Which share of Bi replaced by As gives BaMg2Bi2 (P-3m1) a shear modulus of 24.9 GPa, within 0.6 GPa? Runs with PBEsol in VASP 6.6.1 settle it. The available settings are 0, 25, 50, 75 and 100 %, and no others can be run.

A run at 0 % yields 22.6 GPa.

Starting at the extreme setting left a value that is too low. Every remaining setting lies on one side. The next run uses 25 % and gives 24.6 GPa. Close enough to the target. Search finished after two runs.